Objective: find the shear strain between [001] and [100] at which the mean nearest-neighbour distance of NiCu9Pt2 (P4/mmm) reaches 2.5213 Å, within 0.0020 Å. Method: PET-OMAD-S calculations in UPET. Calculations can be carried out for 0, +1.2, +2.4 and +3.6 % only, and at no other setting.

A first calculation at 0 % returns 2.5295 Å. Result of the first run, made at an extreme setting: too high. This leaves settings on one side only. +2.4 % is run next and gives 2.5090 Å. Drawing a straight line through the last two points puts the target near +1.0 %. The run at +1.2 %, the closest available setting, gives 2.5224 Å. This satisfies the tolerance, so no further runs are needed. Total: three runs.